At which thickness of a film with (111) faces does the minimum direct gap of Ca2Si (antifluorite) come to 1.140 eV, within 0.020 eV? We answer this with r2SCAN+D3(BJ) calculations in GPAW. A relaxation with r2SCAN precedes these calculations and fixes the structures. Runs are available at 4.1, 8.3, 12.4 and 16.6 Å and at no other setting.

The first run, at 16.6 Å, gives 0.941 eV. Because the first run sits at an extreme setting and falls short of the target, every remaining candidate lies on one side of it. The next run uses 12.4 Å and yields 0.983 eV. The value moves toward the target without reaching it, so the next run goes further, to 4.1 Å, and yields 1.251 eV. Since the results at 4.1 Å and 12.4 Å bracket the target, the next run uses 8.3 Å, which lies between them, and yields 1.145 eV. With this the search reaches 1.140 eV within the tolerance and stops.